### Setting the density of states near the Fermi level of Re (hcp) with the biaxial strain in the (0001) plane: a worked example

Here is our question. At which biaxial strain in the (0001) plane does the density of states near the Fermi level of Re (hcp) reach 0.75 states/eV per atom, within 0.01 states/eV per atom? We answer it with PBE calculations in SIESTA 5.4.2. Keep in mind that only a few settings are available. They are -2.4, -1.2, 0, +1.2 and +2.4 %.

Our starting point is 0 %. There the calculation gives 0.81 states/eV per atom. We are too high. A single run cannot show the right direction. The second run, at −2.4 %, gives 0.75 states/eV per atom. This is within the tolerance. So the search stops here.